Protocol: finding a chosen formation energy within a set of crystals of space group Imm2

The task is to find, among 14 crystals of space group Imm2, one with a formation energy of -2.3118 eV/atom ± 0.0900 eV/atom. Candidates are calculated one after another with MACE-MPA-0 in MACE.

Before the search starts, the mean nearest-neighbour distance of the candidates is already available from earlier calculations. The values are collected here.

\begin{tabular}{lr}
\hline
candidate & mean nearest-neighbour distance (Å) \\
\hline
Hf2Ti2TaN5 & 2.1928 \\
PtSnSe2S2 & 2.4811 \\
NaAlCuS3 & 2.3199 \\
HfTiNbN3 & 2.1766 \\
Al3CoCu3 & 2.5017 \\
Ti2VW3N6 & 2.1297 \\
CdHg2Se2S & 2.6353 \\
BaHfAl2O6 & 2.0023 \\
TaNbCo2Ru2 & 2.5652 \\
BaSrSn & 3.4889 \\
Hf2Nb3C2N3 & 2.2239 \\
TiAl2Ru2W & 2.6088 \\
ScGa2InO6 & 2.0003 \\
Mg2Cd3O5 & 2.0637 \\
\hline
\end{tabular}

Among crystals of space group Imm2, a larger mean nearest-neighbour distance has mostly gone together with a higher formation energy in earlier results. The search uses this as a guide.

Starting with TiAl2Ru2W, the calculated formation energy is -0.2907 eV/atom.

The value is too high, so the search turns to a smaller mean nearest-neighbour distance: ScGa2InO6, at 2.0003 Å, gives -2.3478 eV/atom.

This value satisfies the tolerance, and the search among the crystals stops with this one.